## Finding a crystal with a wanted ionisation energy among films that contain gallium

Which of 9 films that contain gallium has an ionisation energy of 4.704 eV, within 0.070 eV? The ionisation energy is calculated with PBE in GPAW 26.7.0, one candidate at a time. Earlier calculations give the mean nearest-neighbour distance of each candidate, as listed below.

```
candidate        crystal structure    film  mean nearest-neighbour distance (Å)
AlGaSbAs(11-20)               P3m1   6.3 Å                               2.5201
Ga2S3(010)                      Cc  13.1 Å                               2.2693
Ga3SbAs2(100)                I-4m2   6.3 Å                               2.5319
AlGaS3(001)                   C2/m  13.8 Å                               2.2981
GaBAs2(11-20)                 P3m1   7.4 Å                               2.1957
AlGa4As5(100)                  I-4   9.1 Å                               2.5215
AgGaS2(110)                  I-42d   8.2 Å                               2.3331
AlGa2SbAs2(100)              I-4m2   8.4 Å                               2.5116
GaInSbAs(010)                 Pmm2  11.0 Å                               2.6353
```

Within films that contain gallium, mean nearest-neighbour distance and ionisation energy mostly move in opposite directions in earlier results, with a larger mean nearest-neighbour distance giving a lower ionisation energy. This guides which candidate comes next.

The first calculation, for Ga2S3(010), gives 6.167 eV.

That is too high, so a crystal with a larger mean nearest-neighbour distance comes next: Ga3SbAs2(100), with 2.5319 Å. It gives 4.729 eV.

This crystal is the one that was looked for, so the search ends here.